In this example we search for a value of the shear strain between [110] and [001]. At that value, the mean nearest-neighbour distance of Li2SnPb (Heusler) should be 2.9700 Å, give or take 0.0030 Å. We use PBE in VASP 6.6.1 for every run. Keep in mind that only a few settings are available. They are 0, +1.5, +3 and +4.5 %.

Let us start with 0 %. The result is 3.0400 Å.

The first run sat at one end of the range of settings, and its result came out too high. That leaves settings on one side only. The next run, at +1.5 %, gives 3.0171 Å.

A straight line through the two latest points crosses the target at roughly +4.6 %. So we go to +4.5 %, the nearest setting. This gives 2.9714 Å.

That is what we wanted. The target of 2.9700 Å is reached within the tolerance, and the search ends after three runs.